**Search over pressure for a wanted transverse speed of sound of Pb (fcc)**

Calculations with PET-OMAD-S in UPET were used to find the pressure at which Pb (fcc) has a transverse speed of sound of 0.914 km/s, within 0.006 km/s. Calculations are restricted to the settings 0, 1, 2 and 4 GPa, and no others can be run.

At 0 GPa, the first run gave 0.840 km/s.

Since the first run already used an extreme setting and its value came out too low, the search could only continue in one direction. The next run was made at 2 GPa, which gave 0.911 km/s. The tolerance is met by this value, so the search was concluded.